Search over the biaxial strain in the (010) plane for a desired density of Ge2Bi2Te5 (Cm)

Which biaxial strain in the (010) plane gives Ge2Bi2Te5 (Cm) a density of 7.231 g/cm³, within 0.030 g/cm³? To find out, we ran PET-OMAD-S calculations in UPET 0.3.1 at several settings. We were able to run the calculations at -2, -1, 0, +1 and +2 %, and at no other settings.

At 0 %, the starting point, the result is 7.091 g/cm³. Because stretching a crystal usually lowers its density, a result that is too low tells us which side of the range to try next. We therefore choose -2 % and obtain 7.368 g/cm³. A straight line through the last two runs reaches the target at about -1.0 %. The nearest available setting is -1 %, which gives 7.228 g/cm³. This is within the tolerance, and the search ends with three runs in total.